Search over the biaxial strain in the (0001) plane for a target minimum direct gap in LuAlGa2S6 (R3)

For LuAlGa2S6 (R3), the biaxial strain in the (0001) plane required for a minimum direct gap of 1.27 eV within 0.01 eV is located by successive rev-vdW-DF2 runs in CP2K. Crystal structures were relaxed beforehand with PBEsol. Calculations are available only at the following settings: 0, +1.5, +3 and +4.5 %.

An initial run at 0 % gives 1.30 eV.
With the first result, obtained at the end of the range, exceeding the target, the remaining candidates all lie on one side. +1.5 % follows and yields 1.27 eV.
With this result inside the tolerance, the search concludes after two runs.